Screening of crystals of space group P6/mmm that contain boron for a chosen Debye temperature

Calculations with PET-MAD-S 1.6 (UPET 0.3.1) were run on one candidate after the other to find which of 11 crystals of space group P6/mmm that contain boron has a Debye temperature of 425.0 K, with a tolerance of 20.0 K.

From earlier calculations, the mean nearest-neighbour distance is already known for every candidate. These values are collected below.

```json
[
  {"candidate": "Zr3NbB8", "mean nearest-neighbour distance (Å)": 2.045},
  {"candidate": "ThLaRu6B4", "mean nearest-neighbour distance (Å)": 2.347},
  {"candidate": "LaAg3B2", "mean nearest-neighbour distance (Å)": 2.491},
  {"candidate": "YB2", "mean nearest-neighbour distance (Å)": 2.180},
  {"candidate": "LaRu3B2", "mean nearest-neighbour distance (Å)": 2.349},
  {"candidate": "TaB2", "mean nearest-neighbour distance (Å)": 1.999},
  {"candidate": "HfB2", "mean nearest-neighbour distance (Å)": 2.036},
  {"candidate": "ThRu3B2", "mean nearest-neighbour distance (Å)": 2.360},
  {"candidate": "NbB2", "mean nearest-neighbour distance (Å)": 2.009},
  {"candidate": "MoB2", "mean nearest-neighbour distance (Å)": 1.967},
  {"candidate": "VB2", "mean nearest-neighbour distance (Å)": 1.909}
]
```

The choice of candidates was guided by earlier results for crystals of space group P6/mmm that contain boron, in which those with a larger mean nearest-neighbour distance mostly show a lower Debye temperature. To begin, YB2 is taken, giving a Debye temperature of 722.0 K. Too high. A crystal with a larger mean nearest-neighbour distance is chosen, ThRu3B2 (2.360 Å), and gives 441.8 K. Because this result lies within the tolerance, this crystal is the one sought, identified after two runs.